Finding a crystal with a chosen minimum direct gap among crystals that contain antimony

Question: which of 17 crystals that contain antimony has a minimum direct gap of 2.32 eV, within 0.10 eV? The minimum direct gap is calculated one candidate at a time with rSCAN in VASP 6.6.1. Before the calculations, each structure was relaxed using PBEsol.

Each candidate's mean atomic mass is known in advance, as follows:

```
candidate,structure,mean atomic mass (u)
Al3SbP2,P3m1,44
Ga3Sb2As,I-4m2,88
CdPbSb4O12,P-31m,55
AlIn2SbAs2,Imm2,88
GaAlSb2,Cm,85
CaPbSb4O12,P-31m,51
AgSb2,P2_1/c,117
SbO2,C2/c,51
ScNiSb,half-Heusler,75
MgPbSb4O12,P-31m,51
Sr2GaSbO6,Fm-3m,46
TaSbO4,Pmn2_1,61
BiSbSe3,Cc,114
AlGa5Sb6,Cm,92
Al2Ga3Sb5,Imm2,87
Al3Ga3InSb7,Cm,90
Al4GaSbAs4,R3m,60
```

For crystals that contain antimony, earlier results link mean atomic mass and minimum direct gap: where the mean atomic mass is higher, the minimum direct gap is mostly smaller. This sets the order of the search. First candidate: AlGa5Sb6, minimum direct gap 0.57 eV. The result is too low. Moving to a lower mean atomic mass, CaPbSb4O12 at 51 u gives 3.34 eV. A linear estimate puts the target at a mean atomic mass of about 66 u. TaSbO4 comes nearest with 61 u and yields 2.39 eV. This crystal is the one that was looked for, and the search ends.